The question is at which pressure the lattice parameter c of CoRuSi4 (R-3m) reaches 19.908 Å, to within 0.030 Å. We answer it by calculation with PBEsol in VASP. The calculations are limited to a fixed set of settings, namely 0, 5, 10 and 20 GPa, and no values in between are available.

A first run at 0 GPa yields 20.239 Å.

The value so far is too high. Since pressure usually shortens the lattice parameters, the next setting should lie on the side this indicates, and so we take 5 GPa, which gives 20.093 Å.

A straight line through the last two runs reaches the target at about 11.3 GPa. The nearest available setting is 10 GPa, and it gives 19.983 Å.

The last step went the right way but not far enough, so we go on to 20 GPa. This gives 19.820 Å.

Here the search ends without a match. The settings 10 GPa and 20 GPa are neighbours, and the target of 19.908 Å falls between their results, but neither result lies within the tolerance. The closer of the two is 10 GPa, at 19.983 Å. A straight line between the two results would reach the target at about 14.6 GPa.